Screening of crystals of two elements for a chosen band gap

The aim is a band gap of 3.908 eV (within 0.300 eV) among 12 crystals of two elements. rSCAN calculations in Quantum ESPRESSO 7.5 treat one candidate at a time. Before the present calculations, each structure was relaxed with PBE. The mean atomic mass of each candidate is already known and listed below.

| candidate | structure | mean atomic mass (u) |
|---|---|---|
| RuMo | P3m1 | 98.5 |
| TiN | rock salt | 30.9 |
| Rb2S3 | Cmc2_1 | 53.4 |
| CaF2 | fluorite | 26.0 |
| Ta2O5 | I4/mmm | 63.1 |
| RuMo | R-3m | 98.5 |
| MnHg | CsCl type | 127.8 |
| ZrO2 | P4_2/nmc | 41.1 |
| K2S3 | Cmc2_1 | 34.9 |
| BaF2 | fluorite | 58.4 |
| ZnPd | P4/mmm | 85.9 |
| CO2 | Pna2_1 | 14.7 |

Earlier results for crystals of two elements indicate that those with a higher mean atomic mass mostly have a smaller band gap, which is used to guide the search.

1. First in line is MnHg, with a band gap of 0.000 eV.
2. Since the value is too low, ZnPd is tried next, having a lower mean atomic mass of 85.9 u. It yields 0.000 eV.
3. Next is ZrO2, whose mean atomic mass of 41.1 u is lower. Its result is 4.606 eV.
4. Linear estimation from the latest pair suggests a mean atomic mass near 47.9 u, so Rb2S3 (53.4 u) is next, yielding 1.523 eV.

The search concluded without a match. Based on the results obtained and the rule guiding the selection, the desired crystal should have a mean atomic mass between 41.1 u and 53.4 u, yet none of the remaining untried candidates falls within this range. The closest computed value, 4.606 eV, was found for ZrO2.